Finding a crystal with a specified volume per atom among crystals that contain copper

For 10 crystals that contain copper, the aim is to find one with a volume per atom of 9.465 Å³ (tolerance 0.300 Å³). The volume per atom was obtained one candidate at a time, using SevenNet-l3i5 in SevenNet.

Already known for each candidate is the mean atomic mass, as listed here:

| candidate | structure | mean atomic mass (u) |
|---|---|---|
| InCu5Sn2 | Pmm2 | 83.75 |
| Al6CoCu4Rh | P2/m | 48.16 |
| KCuBi2O6 | R32 | 61.66 |
| Zn4CdCuO6 | Cm | 44.46 |
| InCu2Ag | Pm | 87.45 |
| KCuCl3 | cubic perovskite | 41.80 |
| TiCuN2 | P6_3/mmc | 34.86 |
| Cu5Au5Sn2 | P2 | 128.33 |
| MgScCu2 | Heusler | 49.09 |
| CuO | rock salt | 39.77 |

For crystals that contain copper, earlier results show that a higher mean atomic mass mostly goes with a larger volume per atom. This was used to guide the choice.

1. The search begins with Al6CoCu4Rh. Its volume per atom comes out as 13.713 Å³.
2. This is too high, so a crystal with a lower mean atomic mass is taken next: TiCuN2, with a mean atomic mass of 34.86 u. It gives 9.388 Å³.

This crystal meets the tolerance and is the one that was looked for.